Sought: the strain along [0001] under uniaxial stress at which Ga2O3 (R-3c) has a minimum direct gap of 2.76 eV, within 0.01 eV. Calculated with LDA in CP2K 2026.2. The structures used here were relaxed with r2SCAN in advance. Runs are possible only at the following settings: -2, -1, 0, +1 and +2 %.

The first run, at 0 %, gives 2.87 eV. Too high. With one run the direction is unknown, so a second run is made at -2 %: 2.94 eV. Taking the last two runs as a straight line, the target falls at about +3.1 %. The closest setting available, +2 %, yields 2.73 eV. A linear estimate through the last two results gives about +1.4 %. Nearest available is +1 %: 2.80 eV. The search ends without a match. The results for +1 % and +2 %, which are neighbours, bracket 2.76 eV, yet both fall outside the tolerance. The closest is +2 % at 2.73 eV, and linear interpolation puts the target near +1.6 %.